**Share of Ge replaced by Si as a handle on the transverse speed of sound of Ge (diamond)**

In this exercise, the share of Ge replaced by Si is varied until the transverse speed of sound of Ge (diamond) lies within 0.1 km/s of 4.1 km/s. The transverse speed of sound is calculated with PBE in VASP. The settings that can be run are 25, 62.5, 87.5 and 100 %, and nothing in between.

The first run, at 100 %, gives 5.2 km/s.

Since the starting setting was an extreme one and its result came out too high, the search can only move in one direction. Trying 62.5 % gives 4.1 km/s. With this, the result is within the tolerance and we stop after two runs.